The question is which of 12 crystals of four elements has a band gap of 2.54 eV, within 0.09 eV. I calculate the band gap with BLYP in SIESTA 5.4.2, one candidate at a time. From earlier calculations, the candidates have the following values of formation energy.

| candidate | structure | formation energy (eV/atom) |
|---|---|---|
| Ti2AlCuO6 | R3 | -2.739 |
| Ca2NbBiO6 | P4/mmm | -2.255 |
| KLiNb2O6 | R3 | -2.793 |
| AlInCu2F8 | Immm | -2.413 |
| YAlGa2N4 | Cmm2 | -1.030 |
| ScGa2BiO6 | R3 | -2.023 |
| Cu6PdRhN2 | P4/mmm | 0.149 |
| ZrHfPb2O6 | P4mm | -2.764 |
| CrOsW2O12 | Imm2 | -1.839 |
| SrZrNi2Sb2 | R3m | -0.610 |
| ScTaPd2Sn2 | R3m | -0.482 |
| AlB2PN2 | P3m1 | -0.778 |

I let earlier results for crystals of four elements guide the choice. In those, the band gap is mostly smaller where the formation energy is higher.

My first calculation is for AlInCu2F8 and gives 0.00 eV. Too low, so I move to a lower formation energy. KLiNb2O6 has -2.793 eV/atom and comes out at 2.55 eV. This meets the target 2.54 eV within the tolerance, and the search ends with this crystal.